This search aims to find which of 13 crystals that contain gallium reaches a shear modulus of 101.4 GPa, to within 2.0 GPa. The calculations use PET-OMAD-S in UPET, one crystal after another. The table below gathers the mean nearest-neighbour distance of each candidate, taken from earlier calculations.

| candidate | structure | mean nearest-neighbour distance (Å) |
|---|---|---|
| AlGa2As3 | Cmc2_1 | 2.4512 |
| GaIn2Te3 | P-3m1 | 3.0019 |
| TaGaC2 | P3m1 | 2.0216 |
| AlGa3Sb2P2 | Pmm2 | 2.4579 |
| Ga5Bi3P2 | Imm2 | 2.4991 |
| GaP | rock salt | 2.5444 |
| GaAlAs2 | P4/mmm | 2.6362 |
| AlGa3In2N6 | Cm | 1.9520 |
| GaB4P5 | Cm | 1.9973 |
| AlGa2InS6 | R3 | 2.3957 |
| AlGa2In3P6 | Cm | 2.4033 |
| Y6AlGaN8 | C2/m | 2.3121 |
| GaIn2As2N | Imm2 | 2.2523 |

Earlier results for crystals that contain gallium offer a useful guide: among them, a larger mean nearest-neighbour distance mostly goes with a lower shear modulus. That pattern shapes the choice of which candidate to try.

1. To start with, GaAlAs2 is calculated and gives 26.6 GPa.
2. Since the value is below the target, the search moves to a crystal with a smaller mean nearest-neighbour distance, namely GaB4P5 (1.9973 Å), which gives 102.0 GPa.

That is within the tolerance, so this crystal is the one the search was looking for, found after two runs.